The task is to find, among 13 crystals of three elements, a crystal with a formation energy of -1.153 eV/atom, within 0.100 eV/atom. Candidates are calculated one after another with PBEsol in the unnamed plane-wave code.

For each candidate, the mean nearest-neighbour distance has already been calculated. These values are collected in the following table.

| candidate | mean nearest-neighbour distance (Å) |
|---|---|
| TaVSi (P4/nmm) | 2.4815 |
| LiScO2 (R-3m) | 1.8512 |
| TaW2Si6 (Fmmm) | 2.6172 |
| MoSnO4 (Cmmm) | 2.0257 |
| ZrRu2Si2 (I4/mmm) | 2.4840 |
| BaSr3O4 (Pm-3m) | 2.6152 |
| PtRhSi (half-Heusler) | 2.4255 |
| Mg6CuSb (Amm2) | 2.8523 |
| Cu5As2O10 (P-1) | 1.7846 |
| Cu2AgSn (P-6m2) | 2.5170 |
| HfW2C3 (P-3m1) | 2.1930 |
| Cu2AgRu (I-4m2) | 2.6461 |
| Hf2Ni3S2 (R-3m) | 2.3414 |

Since earlier results for crystals of three elements show that a larger mean nearest-neighbour distance mostly comes with a higher formation energy, the candidates are chosen with this in mind. The first candidate is TaVSi, and its formation energy comes out as -0.224 eV/atom. This is too high, so a crystal with a smaller mean nearest-neighbour distance is chosen next: HfW2C3, with a mean nearest-neighbour distance of 2.1930 Å. It gives -0.262 eV/atom. Too high. We move to a smaller mean nearest-neighbour distance and take LiScO2, whose mean nearest-neighbour distance is 1.8512 Å. The result is -2.901 eV/atom. A linear estimate from the last two results suggests a mean nearest-neighbour distance of about 2.0776 Å. The closest remaining candidate is MoSnO4, at 2.0257 Å, which yields -1.720 eV/atom. The search is therefore concluded without a crystal that meets the target of -1.153 eV/atom. On the evidence collected and by the search rule, the mean nearest-neighbour distance of the wanted crystal should lie between 2.0257 Å and 2.1930 Å. No candidate that has not yet been computed lies in this range. Of the crystals examined, MoSnO4 came closest, with -1.720 eV/atom.